**A target Fermi velocity among crystals of three elements**

The question now is which of 9 crystals of three elements has a Fermi velocity of 9.276 ×10⁵ m/s, to within 0.300 ×10⁵ m/s. I calculate the Fermi velocity with PBEsol in GPAW 26.7.0, one candidate at a time.

Here is the mean nearest-neighbour distance of each candidate, as found in earlier calculations.

```
candidate  structure  mean nearest-neighbour distance (Å)
InAg2Ge      Heusler                                2.908
CaCdAu2      Heusler                                2.979
Al2CuAg        P-3m1                                2.517
VGe2Sn         P-4m2                                2.488
PdPtGe         I-4m2                                2.519
HfNbSi2         Pmmm                                2.647
MnCo2Ge      Heusler                                2.454
CdPdO2        P4/mmm                                2.139
MnAl2Fe       P4/mmm                                2.478
```

Earlier results tell me that, for crystals of three elements, the Fermi velocity mostly follows the mean nearest-neighbour distance. This guides which candidate I try next.

1. I start with VGe2Sn, whose Fermi velocity comes out at 2.305 ×10⁵ m/s.
2. Since the value lies below the target, I choose a crystal with a larger mean nearest-neighbour distance. This is CaCdAu2 (2.979 Å), which gives 9.518 ×10⁵ m/s.

The result lies within the tolerance of the target, which makes this the crystal I wanted.